Search for the biaxial strain in the (001) plane at which FeNi6Os (C2/m) reaches a target in-plane stress

It is to be determined at which biaxial strain in the (001) plane the in-plane stress of FeNi6Os (C2/m) reaches -6.31 GPa, within 1.00 GPa. This is answered by calculations with MACE-MPA-0 in MACE 0.3.16. Calculations can be performed only at -3, -1.5, +1.5 and +3 %.

The first run is made at +1.5 % and gives 5.31 GPa.

The value obtained so far is too high. Since more stretching needs more tensile stress, the next run is made with -3 %, which gives -13.01 GPa.

The last two runs are joined by a straight line, which meets the target at roughly -1.4 %. A run at -1.5 %, the nearest available setting, yields -6.22 GPa.

With this result inside the tolerance, the search is complete after three runs.